This section determines the share of N replaced by O at which TiN (rock salt) has a lattice parameter a of 4.2488 Å, within 0.0005 Å, using PBE in Quantum ESPRESSO 7.5. For this search, the permitted settings are 0, 3.7, 6.25 and 12.5 % and no others.

At 12.5 %, the first run gives 4.2576 Å. Because the opening run already used the outermost setting and came out too high, the search could move in one direction only. The next run used 3.7 %, with the result 4.2500 Å. At 0 %, beyond the last setting in the same direction, the result is 4.2475 Å. No setting reaches the target. The results for the neighbouring settings 0 % and 3.7 % lie on either side of 4.2488 Å, but neither is within the tolerance. Closest is 3.7 %, at 4.2500 Å. A straight line between the two results crosses 4.2488 Å at about 1.9 %.

Listed in the following table are all runs, in the order they were made.

| share replaced (%) | a (Å) |
|---|---|
| 12.5 | 4.2576 |
| 3.7 | 4.2500 |
| 0 | 4.2475 |